Calculations with rVV10 in the unnamed code show at which share of Te replaced by S the lattice parameter a of MoTe2 (P6_3/mmc) comes to 3.221 Å, within 0.020 Å. The available settings are 0, 37.5, 62.5, 87.5 and 100 %. No others can be used.

We start at 87.5 %. The result is 3.256 Å. This value is too high. With only one run, the direction is open. A second run at 37.5 % gives 3.437 Å. By a linear estimate from the last two runs, the target lies near 97 %. The closest setting is 100 %. Its result is 3.215 Å. This meets the target of 3.221 Å within the tolerance. The search ends after three runs.